**Screening of crystals that contain titanium for a set formation energy**

The aim is to find, among 10 crystals that contain titanium, one with a formation energy of -0.701 eV/atom, within 0.080 eV/atom. Candidates are calculated one at a time with LDA in CP2K 2026.2.

The table below lists the volume per atom of each candidate, taken from earlier calculations.

| candidate | structure | volume per atom (Å³) |
|---|---|---|
| Ti2SiO2 | I-4m2 | 15.00 |
| TiCoBi | half-Heusler | 17.15 |
| TiFeO3 | R3c | 9.79 |
| TiSnSe4 | P-3m1 | 22.53 |
| Ti3AlC2 | P6_3/mmc | 12.09 |
| TiSnSeS3 | P3m1 | 20.32 |
| ZrTiC2 | C2/m | 11.09 |
| TiZnO3 | Imma | 9.81 |
| TiSn3S8 | R-3m | 21.39 |
| ZrTiPb2O6 | Pmm2 | 13.17 |

Guiding the choice here is a trend from earlier results for crystals that contain titanium, in which a larger volume per atom mostly comes with a higher formation energy.

ZrTiPb2O6 is the first candidate. Its formation energy is -2.651 eV/atom. Too low. Next comes TiSnSe4, whose volume per atom is larger at 22.53 Å³, and it gives -0.706 eV/atom. Here the result falls within the tolerance, identifying this crystal as the one looked for.